# Finding the strain along [0001] under uniaxial stress that sets the mean nearest-neighbour distance of Ru4Si3Ge (R3)

Goal: find the strain along [0001] under uniaxial stress that gives Ru4Si3Ge (R3) a mean nearest-neighbour distance of 2.3969 Å, to within 0.0010 Å. Each run is a MACE-MPA-0 calculation in MACE 0.3.16. The available settings are 0, +1.5, +3 and +4.5 %. No other settings can be run.

At 0 %, the first run gives 2.4188 Å. The first run used an end setting and gave a value that was too high. Only settings on one side remain. The next is +1.5 %, which gives 2.4122 Å. A straight line through the last two runs reaches the target near +5.0 %. The closest available setting is +4.5 %, which gives 2.3969 Å. The value is close enough. The search ends after three runs.

The table below lists all runs in the order they were made.

```
strain (%)  mean nearest-neighbour distance (Å)
0                                        2.4188
1.5                                      2.4122
4.5                                      2.3969
```